This entry searches for the pressure at which the effective electron mass of AlB5N6 (Amm2) is 0.463 mₑ, allowing 0.007 mₑ. LDA calculations in SIESTA 5.4.2 supply the values. Structural relaxation was done beforehand with PBE+D3(BJ). The setup allows runs at 0, 1.5, 3 and 4.5 GPa, with no settings in between or beyond these.

The run at 0 GPa comes out at 0.615 mₑ. The value from the first run, taken at an end of the range, was too high. The settings left to try all lie on the same side of it. Of these, 1.5 GPa is next, with a result of 0.543 mₑ.

From the last two runs, a linear estimate gives 3.2 GPa. The closest setting available is 3 GPa, and it gives 0.499 mₑ. The straight line through the two latest points crosses the target at roughly 4.2 GPa. At 4.5 GPa, the nearest setting, the value is 0.467 mₑ. This meets the target of 0.463 mₑ within the tolerance, which ends the search.

The table below lists all runs described above, in the order in which they were made.

| pressure (GPa) | electron mass (mₑ) |
|---|---|
| 0 | 0.615 |
| 1.5 | 0.543 |
| 3 | 0.499 |
| 4.5 | 0.467 |